Using PBEsol in VASP 6.6.1, we will search for the share of La replaced by Y at which the lattice parameter c of LaCuO2 (R-3m) comes to 16.8086 Å, allowing a deviation of 0.0060 Å. For this question, the allowed settings are 0, 33.3, 66.7 and 100 %. A run at any other setting is not possible.

Our first try is at 33.3 %, and it gives 16.8660 Å. This value is above the target, and one point alone does not show the direction to move. A second run at 100 % gives 16.9335 Å. The last step went the wrong way, so the next run is on the other side, at 0 %. It gives 16.8057 Å. That is within the tolerance of the target, so the search is finished.